# Target in-plane stress of MnFe2 (Fmmm) and the biaxial strain in the (010) plane that yields it

For MnFe2 (Fmmm), we vary the biaxial strain in the (010) plane until the in-plane stress matches -3.3 GPa within 0.6 GPa. All runs use PBE in VASP. The available settings are limited to -1.6, -0.8, +0.8 and +1.6 %.

Our starting point is +0.8 %, with a result of 2.9 GPa. We know that more stretching needs more tensile stress. As the present value is too high, the search continues with -1.6 % and obtains -7.0 GPa. A linear estimate from the last two runs places the target near -0.70 %. We run the closest available setting, -0.8 %, and obtain -3.3 GPa. The search therefore ends after three runs, since the result falls within the tolerance.